The aim of this series of runs is to find the pressure at which the density of GeSe (rock salt) reaches 5.870 g/cm³, within 0.008 g/cm³. Each run is a WC calculation in Quantum ESPRESSO. Because runs are possible only at 0, 0.5, 1 and 2 GPa, any setting outside this list lies beyond what the data set can address.

The search begins at 0 GPa, where the result is 5.830 g/cm³. The result up to here was too low. Given that pressure raises the density, the appropriate next setting was 0.5 GPa, and it gave 5.872 g/cm³. This is within the tolerance of the target, so the search ended here after two runs.